For Pb2TeSe (P4mm), the strain along [001] under uniaxial stress giving a maximum zone-centre phonon frequency without LO shift of 101.05 cm⁻¹ within 0.50 cm⁻¹ is sought by calculation (r2SCAN, VASP 6.6.1). Available settings for the runs: -1, -0.5, 0, +0.5 and +1 %. No other values can be run.

The first calculation, at 0 %, yields 105.98 cm⁻¹. With the value too high and only one run so far, the next run is at +0.5 %. It gives 108.29 cm⁻¹. Straight-line estimate: -1.07 %. Next run at the nearest available setting, -1 %. Result 101.30 cm⁻¹. The target was 101.05 cm⁻¹, and this result is within tolerance. Done.